Finding the biaxial strain in the (0001) plane that gives HfMoSe4 (P-3m1) the wanted volume per atom

The question addressed here is at which biaxial strain in the (0001) plane the volume per atom of HfMoSe4 (P-3m1) reaches 22.4 Å³, within 0.1 Å³, and calculations with VASP at the PBE+D3(BJ) level are used to answer it. Calculations are available only at -0.75, 0, +0.75 and +1.5 %, so the answer has to be drawn from these settings.

The opening run is made at 0 % and returns 21.8 Å³. The result so far was too low, and since stretching a crystal usually gives it more volume, the next run used +0.75 %, which gave 22.1 Å³. On a linear estimate the target lies at about +1.50 %, and at +1.5 %, the nearest setting available, one obtains 22.4 Å³. This lies within the tolerance, and the search ended there.